Using CP2K with PBEsol, several runs were made to find the share of Ga replaced by Al at which GaAs (zinc blende) has a band gap of 0.316 eV, allowing a difference of 0.070 eV. No settings other than 0, 25, 50, 75 and 100 % can be used in the calculations.

The search starts at 0 %, where the result is 0.195 eV.

Since the first result was too low and it came from the setting at the very end of the range, the search had to move in the only direction left. This led to 50 %, which gave 0.815 eV.

The target lies between the results at 0 % and 50 %, so the next run is at 25 %, between the two. It gives 0.529 eV.

No setting gives a result within the tolerance. The settings 0 % and 25 % are next to each other, and the target of 0.316 eV falls between their results. Of the two, 0 % comes closest with 0.195 eV, and a linear interpolation places the target at roughly 9 %.

The following table gathers every run from this section, listed in the order they were made.

| share replaced (%) | band gap (eV) |
|---|---|
| 0 | 0.195 |
| 50 | 0.815 |
| 25 | 0.529 |